## Setting the lattice parameter c of Ca3SiO (Imma) through the share of O replaced by S

Target: a lattice parameter c of 6.74 Å for Ca3SiO (Imma), within 0.01 Å. The setting varied is share of O replaced by S, and each run is carried out with r2SCAN in the unnamed plane-wave code. The permitted settings are fixed at 0, 8.33, 12.5 and 25 %, and no other values can be requested.

The search begins with a run at 25 %. The result is 6.80 Å. The first run used a setting at the end of the available range, and its result was too high. Only settings on one side therefore remain, and the next to try is 8.33 %, which gives 6.74 Å. That is within the tolerance of the target value, and no further runs are needed.